For HfTi3O8 (Cm), the density depends on the biaxial strain in the (100) plane. We look for the setting that gives 5.153 g/cm³, within 0.006 g/cm³, using PBEsol in GPAW. Runs can only be made at -2, -1, 0, +1 and +2 %.

The search begins at 0 %, and this run gives 5.167 g/cm³. Here the result is too high. Since stretching a crystal usually lowers its density, we can tell where to look rather than guess. The next run uses +1 %, and it yields 5.136 g/cm³. The settings 0 % and +1 % are neighbours, and the target of 5.153 g/cm³ lies between their results. Neither result is within the tolerance, though. The closest is 0 %, with 5.167 g/cm³. A straight line between the two results reaches the target at about +0.5 %.